Task: find the biaxial strain in the (110) plane at which the volume per atom of ReWO6 (P4/mmm) reaches 14.245 Å³, within 0.050 Å³. Each trial is a PBE calculation in VASP 6.6.1. For this exercise, the available settings are limited to -3, -1.5, 0, +1.5 and +3 %.

A first calculation at 0 % yields 13.872 Å³. So far the result is too low, and it is known that stretching a crystal usually gives it more volume. The search therefore continues with +3 % and obtains 14.382 Å³. Drawing a straight line through the last two results gives an estimate of about +2.2 %. We run at +1.5 %, the nearest available setting, and get 14.127 Å³. Between the neighbouring settings +1.5 % and +3 %, the results bracket 14.245 Å³, yet both miss the tolerance. Of the two, +1.5 % comes closest with 14.127 Å³. Interpolating linearly, the target would be reached near +2.2 %.

For reference, here are the runs just described, listed in the order in which they were done.

```
strain (%)  volume per atom (Å³)
0                         13.872
3                         14.382
1.5                       14.127
```